Take HfTiO4 (P-4m2). We change its pressure until the lattice parameter c is 5.0227 Å, within 0.0070 Å. The calculations are LDA, done in VASP. The catch is that runs exist for 0, 3, 6, 9 and 12 GPa and for nothing in between.

At 0 GPa, the first run gives 5.0419 Å.

The value came out too high. What we know is that pressure usually shortens the lattice parameters. So 3 GPa is the sensible next step. It gives 5.0067 Å. The search ends without a match. The results for 0 GPa and 3 GPa lie on either side of 5.0227 Å. These settings are neighbours, and neither is within the tolerance. 3 GPa is closest, with 5.0067 Å. Between them, a straight line crosses the target at about 1.6 GPa.